One candidate at a time, PBEsol calculations in VASP are used to find which of 13 films with (010) faces reaches a minimum direct gap of 2.66 eV, to within 0.10 eV.

From earlier calculations, the mean nearest-neighbour distance is available for every candidate. These values are tabulated below.

| candidate | crystal structure | film | mean nearest-neighbour distance (Å) |
|---|---|---|---|
| Al5InAs3P3(010) | Cm | 17.9 Å | 2.399 |
| Hg4TeSeS2(010) | Cm | 4.3 Å | 2.523 |
| In6Sb2AsP3(010) | Cm | 13.0 Å | 2.590 |
| Ag2SO4(010) | Fddd | 11.3 Å | 1.716 |
| GaIn2As2P(010) | Imm2 | 8.3 Å | 2.503 |
| Cs2BrClO6(010) | Cm | 6.4 Å | 1.882 |
| Al6Sb3AsP2(010) | Cm | 12.4 Å | 2.449 |
| NaSc2AgO4(010) | C2/m | 8.0 Å | 2.056 |
| ScAlN2(010) | Pmmn | 4.4 Å | 2.062 |
| ZnCdSe2(010) | Cm | 8.3 Å | 2.452 |
| TiO2(010) | Pbcn | 8.2 Å | 1.838 |
| CsCNO(010) | Pnma | 9.6 Å | 1.675 |
| BaSnS2(010) | P2_1/c | 12.0 Å | 2.684 |

Previous results show that, for films with (010) faces, the mean nearest-neighbour distances and minimum direct gaps mostly move in opposite directions: a larger mean nearest-neighbour distance goes with a smaller minimum direct gap. The choice was made accordingly. BaSnS2(010) is calculated first: 1.81 eV. Below target, hence a candidate with a smaller mean nearest-neighbour distance: Al6Sb3AsP2(010) (mean nearest-neighbour distance 2.449 Å) gives 1.06 eV. Contrary to expectation, Al6Sb3AsP2(010) lies further from the target. So the mean nearest-neighbour distance alone does not decide the outcome, and the search goes on. To raise the value, NaSc2AgO4(010) is calculated (mean nearest-neighbour distance 2.056 Å, smaller): 2.76 eV. This matches the target within the tolerance, and the search ends with this crystal.